For SiC (zinc blende), I searched for the share of C replaced by Ge that sets its transverse speed of sound to 4.04 km/s, within 0.08 km/s, using PBEsol in VASP 6.6.1. The settings available to me were limited to 0, 25, 75 and 100 %.

At 25 %, the result is 5.41 km/s. That is too high, and one run does not tell me which way to go, so I tried 0 % next. It gives 7.63 km/s.

Wrong direction. On the other side, at 75 %, the result is 4.04 km/s. Since this is within the tolerance, there was no need for another run.